**Selecting from crystals that contain vanadium by effective electron mass**

The aim is to find, among 12 crystals that contain vanadium, one with an effective electron mass of 0.83 mₑ, within 0.08 mₑ. Candidates are calculated one after another with r2SCAN in GPAW 26.7.0. The table below gives the band gap of every candidate, taken from earlier calculations.

```
candidate,band gap (eV)
VIrSi (half-Heusler),0.48
YVS4 (I4_1/amd),0.83
Sr2VInO6 (Fm-3m),1.97
Ta3VO10 (Pm),1.74
VCrO4 (Cmcm),1.46
VAgO3 (R-3),1.61
V2Mn2O7 (C2/m),0.53
Cs2LiVS4 (Fddd),1.87
K2LiVS4 (Fddd),1.81
LuVSe4 (I4_1/amd),0.49
V2WO8 (Cmm2),1.27
Lu2VAsS8 (I-4m2),1.02
```

In crystals that contain vanadium, as earlier results show, the effective electron mass mostly rises with the band gap: a larger band gap goes with a larger effective electron mass. This guides the search. The first calculation, for K2LiVS4, gives 1.71 mₑ. Since the value is too high, V2WO8 is chosen next for its smaller band gap, 1.27 eV. It gives 0.83 mₑ. This is the crystal the search was aiming for.